We look for the pressure that gives LiAl (Fd-3m) a melting point of 1120 K, to within 20 K, using r2SCAN in VASP. Melting points come from a machine-learned potential, with a correction to r2SCAN. We can run the calculations only at 0, 2.5, 5 and 7.5 GPa.

We start at 0 GPa and get 975 K. At the extreme setting tried first, the value is too low, so only one direction is open. The next run takes 5 GPa and returns 1244 K. From the last two runs a straight line gives roughly 2.7 GPa. We take 2.5 GPa as the nearest setting. Result: 1115 K. The result falls within the tolerance, and the search ends.